This section determines the share of In replaced by Ga at which the mean nearest-neighbour distance of InP (zinc blende) reaches 2.417 Å, within 0.010 Å. The question is answered by calculations with PET-OMAD-S in UPET. Only the settings 0, 25, 50, 75 and 100 % are accessible to calculation.

The search begins at 25 %, where the result is 2.444 Å.
The result lies above the target. Since one run alone does not show which way to go, a further calculation follows at 50 %. It yields 2.417 Å.
This agrees with the target within the tolerance, so no further calculation is required.